One by one, 11 crystals of space group C2/m can be calculated with optB88-vdW in VASP 6.6.1. The question is which of them has a minimum direct gap of 1.26 eV, within 0.05 eV. These calculations start from structures that had already been relaxed with PBE+D3(BJ). The following table lists the known mean atomic mass of each candidate.

```json
[
  {"candidate": "WMoS4", "mean atomic mass (u)": 68.01},
  {"candidate": "As2S3", "mean atomic mass (u)": 49.20},
  {"candidate": "AlCl3", "mean atomic mass (u)": 33.33},
  {"candidate": "InBiSe3", "mean atomic mass (u)": 112.14},
  {"candidate": "As2Te3", "mean atomic mass (u)": 106.53},
  {"candidate": "Mo2SeS3", "mean atomic mass (u)": 61.18},
  {"candidate": "CuBiCl4", "mean atomic mass (u)": 69.05},
  {"candidate": "As2Se3", "mean atomic mass (u)": 77.35},
  {"candidate": "Y4TeSeO4", "mean atomic mass (u)": 62.62},
  {"candidate": "ZrHfS4", "mean atomic mass (u)": 66.33},
  {"candidate": "AgBiCl4", "mean atomic mass (u)": 76.44}
]
```

Within crystals of space group C2/m, earlier results link a higher mean atomic mass to a smaller minimum direct gap in most cases. That link steers the choice.

1. First up is Y4TeSeO4, which gives 1.71 eV.
2. That is too high, so the next candidate should have a higher mean atomic mass: CuBiCl4, at 69.05 u. It gives 0.69 eV.
3. A straight line through the last two results puts the target at a mean atomic mass of about 65.46 u. Of the crystals left, ZrHfS4 comes nearest, at 66.33 u, and gives 0.73 eV.

The search ends without a match. Going by the results so far and the rule that steered the search, the crystal sought should have a mean atomic mass between 62.62 u and 66.33 u, yet none of the untried candidates falls in that range. The closest result came from Y4TeSeO4, at 1.71 eV.